**Finding the biaxial strain in the (001) plane at which Al2B4P3N3 (Cm) reaches a set mean nearest-neighbour distance**

Target: a mean nearest-neighbour distance of 1.630 Å for Al2B4P3N3 (Cm), with a tolerance of 0.001 Å. The setting to vary is the biaxial strain in the (001) plane, and the calculations use PBE+D3(BJ) in VASP. We can only run the calculations at -3, -2, -1 and 0 %.

We start at −2 % and get 1.633 Å.

The current value is too high. From physics, stretching a crystal usually moves its atoms apart. That points us to −3 %, and the run gives 1.630 Å.

This meets the target of 1.630 Å within the tolerance. The search is complete.